Problem: which of the 13 films that contain sulfur has an electron affinity of 1.54 eV, to within 0.10 eV? The electron affinity is calculated with PBE0@PBE in GPAW, one candidate at a time. The crystal structures had previously been relaxed with r2SCAN.

From earlier calculations, the band gaps of the candidates are as follows.

| candidate | crystal structure | film | band gap (eV) |
|---|---|---|---|
| LaSO(110) | Cmce | 5.4 Å | 4.07 |
| PbSbS2Br(100) | C2/m | 20.5 Å | 2.11 |
| HfSnS4(110) | Imma | 7.8 Å | 2.52 |
| CaSO4(100) | Cmcm | 3.5 Å | 7.60 |
| Cd2HgS3(11-20) | P3m1 | 4.1 Å | 3.36 |
| ZnS(110) | zinc blende | 9.5 Å | 4.29 |
| KSbS2(001) | C2/c | 11.7 Å | 2.83 |
| La2SO2(10-11) | P-3m1 | 9.3 Å | 5.00 |
| BiSI(010) | Pnma | 4.2 Å | 3.74 |
| Mg3Se2S(11-20) | P3m1 | 8.3 Å | 4.57 |
| Cd2HgTe2S(010) | Imm2 | 6.7 Å | 2.40 |
| MgCdSeS(11-20) | P3m1 | 6.2 Å | 3.88 |
| AgGaS2(110) | I-42d | 12.0 Å | 3.50 |

Earlier results for films that contain sulfur show that those with a larger band gap mostly have a smaller electron affinity. This guides the choice. The calculation for La2SO2(10-11), taken first, gives 0.86 eV. Below target, so the next candidate has a smaller band gap. This is LaSO(110), at 4.07 eV, giving 1.02 eV. The value is too low. Moving to a smaller band gap, Cd2HgS3(11-20) (3.36 eV) gives 3.46 eV. The linear estimate for the band gap is about 3.92 eV. The nearest candidate left is MgCdSeS(11-20) (3.88 eV), giving 3.08 eV. After four runs, the search ends without a match. The results and the guiding rule place the wanted band gap between 3.88 eV and 4.07 eV, but no remaining candidate lies within these bounds. Closest was LaSO(110), with 1.02 eV.